### Choice of the biaxial strain in the (001) plane for a wanted volume per atom in NbVN2 (Pmm2)

The task is set for NbVN2 (Pmm2). At which biaxial strain in the (001) plane does its volume per atom come to 10.127 Å³, within 0.020 Å³? Calculations with PBE in SIESTA are used to answer this. Calculations can be carried out at -0.8, 0, +0.8 and +1.6 %, and at no other settings.

A first run at 0 % gives 9.893 Å³. +1.6 % is chosen next. The reason is that the current value is too low and stretching a crystal usually gives it more volume. The run at +1.6 % gives 10.127 Å³. This lies within the tolerance of the target. The search is finished after two runs.